The transverse strain of LiBS2 (P3m1) depends on the strain along [0001] under uniaxial stress. We look for the setting that gives 0.300 %, within 0.030 %. Each run uses LDA in Quantum ESPRESSO. Only a fixed set of settings is available: -2, -1, +1 and +2 %.

At -1 % the calculation gives 0.134 %.

Our current result is too low. Because a crystal that is stretched in one direction usually shrinks across it, we choose -2 % next. That run gives 0.282 %.

We are within the tolerance now, and the search stops after two runs.